## Finding the pressure that gives AlNi3 (Fm-3m) the wanted volume per atom

For AlNi3 (Fm-3m), we search for the pressure that gives a volume per atom of 10.70 Å³, within 0.03 Å³. Each run uses PBEsol in GPAW 26.7.0. Only 0, 3, 6 and 12 GPa are available as settings for the runs.

We start at 0 GPa and get 11.00 Å³. The current value is too high. Physics tells us that pressure lowers the volume per atom. On that basis we pick 3 GPa next and get 10.84 Å³. A straight line through the last two points meets the target at roughly 5.6 GPa. At 6 GPa, the nearest setting, we get 10.69 Å³. The result falls within the tolerance, and we stop after three runs.